Calculations with LDA in GPAW are made, one candidate after another, to find which of 14 crystals that contain oxygen reaches a minimum direct gap of 2.285 eV within 0.100 eV. Before these calculations, the structures were relaxed with a different method, PBEsol.

As a guide, the table below gives the mean atomic mass, which is known for every candidate:

```
candidate         structure  mean atomic mass (u)
AlHO2                Pmn2_1                  15.0
LaGaO3     cubic perovskite                  51.3
ScTaO4                P-4m2                  48.3
SiO2                   Fddd                  20.0
BaO2                 I4/mmm                  56.4
TaPb2BiO6              Pmm2                  90.0
LiO                    Pnma                  11.5
KClO4              P4_2/nmc                  23.1
Ba2LaAsO6             Fm-3m                  58.4
LaYAl2O6              I-42m                  37.8
La2Sn2O7              Fd-3m                  57.0
Ba2TaBiO6              Pmm2                  76.1
Mg5ZnO6                C2/m                  23.6
BiVO4              I4_1/amd                  54.0
```

Earlier results for crystals that contain oxygen show that those with a higher mean atomic mass mostly have a smaller minimum direct gap. This guides the choice of candidates.

Ba2LaAsO6 is calculated first and gives 3.692 eV. The value lies above the target. The search therefore turns to Ba2TaBiO6, whose mean atomic mass of 76.1 u is higher, and obtains 2.227 eV. This value agrees with the target of 2.285 eV within the tolerance, so this crystal is the one sought.